Matching a required formation energy within a set of crystals that contain tungsten

Among 10 crystals that contain tungsten, a crystal with a formation energy of -1.126 eV/atom (tolerance 0.100 eV/atom) was sought. Each candidate was calculated in turn with PBEsol in Quantum ESPRESSO 7.5.

The mean nearest-neighbour distance of each candidate was already known from earlier calculations and is listed below.

| candidate | mean nearest-neighbour distance (Å) |
|---|---|
| HfTi2WO8 (P2) | 1.9587 |
| TiTaWN3 (P-62c) | 2.0440 |
| Hf2W2N5 (C2/m) | 2.0959 |
| TiWCN (R3m) | 2.1151 |
| RuWO4 (I4_1md) | 1.9325 |
| HfWO4 (Pmmm) | 2.0172 |
| CuPtW6 (Pm-3) | 2.5285 |
| ZrHf2WN4 (P3m1) | 2.1949 |
| Co2W2BP (Pmn2_1) | 2.2250 |
| TaNbW2 (Cmm2) | 2.7296 |

Previous results for crystals that contain tungsten had shown that a larger mean nearest-neighbour distance was mostly accompanied by a higher formation energy, and the next pick was based on this. Run one was done for Co2W2BP and gave -0.490 eV/atom. To bring the value down, a smaller mean nearest-neighbour distance was needed. TiTaWN3, at 2.0440 Å, was calculated and returned -1.253 eV/atom. A straight-line estimate through the two latest results pointed to a mean nearest-neighbour distance near 2.0741 Å. Among the candidates left, Hf2W2N5 (2.0959 Å) was closest. Its result was -1.144 eV/atom. The result met the target of -1.126 eV/atom within the tolerance, so this was the crystal being sought.